# Matching a chosen band gap within a set of films that contain gallium

Goal of this workflow: among 12 films that contain gallium, find one whose band gap is within 0.080 eV of 0.853 eV. The candidates are calculated one at a time in VASP at the PBE level. Earlier calculations give the mean nearest-neighbour distance of all candidates, collected in the following table.

```json
[
  {"candidate": "GaAlP2(010)", "crystal structure": "Pmc2_1", "film": "13.4 Å", "mean nearest-neighbour distance (Å)": 2.346},
  {"candidate": "GaIn5As6(010)", "crystal structure": "Cm", "film": "13.0 Å", "mean nearest-neighbour distance (Å)": 2.601},
  {"candidate": "AlGaInP3(010)", "crystal structure": "Imm2", "film": "8.0 Å", "mean nearest-neighbour distance (Å)": 2.395},
  {"candidate": "Al3GaO6(100)", "crystal structure": "–", "film": "12 Å, Ga at the surface", "mean nearest-neighbour distance (Å)": 1.810},
  {"candidate": "Al2GaSb3(010)", "crystal structure": "Imm2", "film": "13.2 Å", "mean nearest-neighbour distance (Å)": 2.687},
  {"candidate": "AlGa3AsP3(010)", "crystal structure": "Cm", "film": "7.9 Å", "mean nearest-neighbour distance (Å)": 2.370},
  {"candidate": "Ga2In3As4P(100)", "crystal structure": "Imm2", "film": "8.4 Å", "mean nearest-neighbour distance (Å)": 2.537},
  {"candidate": "MnGa(110)", "crystal structure": "P4/mmm", "film": "15.3 Å", "mean nearest-neighbour distance (Å)": 2.630},
  {"candidate": "Al3Ga2As3P2(100)", "crystal structure": "Imm2", "film": "4.0 Å", "mean nearest-neighbour distance (Å)": 2.352},
  {"candidate": "Ga5As4P(11-20)", "crystal structure": "R3m", "film": "8.1 Å", "mean nearest-neighbour distance (Å)": 2.437},
  {"candidate": "GaSb(110)", "crystal structure": "P4/mmm", "film": "8.7 Å", "mean nearest-neighbour distance (Å)": 2.856},
  {"candidate": "Al4GaAsP4(010)", "crystal structure": "Cm", "film": "3.9 Å", "mean nearest-neighbour distance (Å)": 2.317}
]
```

Among films that contain gallium, a larger mean nearest-neighbour distance has mostly gone with a smaller band gap in earlier results, and the search uses this to choose candidates.

The first candidate is GaSb(110), and its band gap comes out at 0.000 eV. Too low, so we pick a candidate with a smaller mean nearest-neighbour distance. MnGa(110) has 2.630 Å and gives 0.000 eV. The result is below the target. Next is Ga5As4P(11-20), whose mean nearest-neighbour distance is smaller at 2.437 Å, and it comes out at 1.110 eV. A straight line through the last two results puts the target at a mean nearest-neighbour distance of about 2.482 Å. Of the candidates left, Ga2In3As4P(100) comes nearest with 2.537 Å, and it gives 0.873 eV. This crystal meets the target within the tolerance. The search took four runs in total.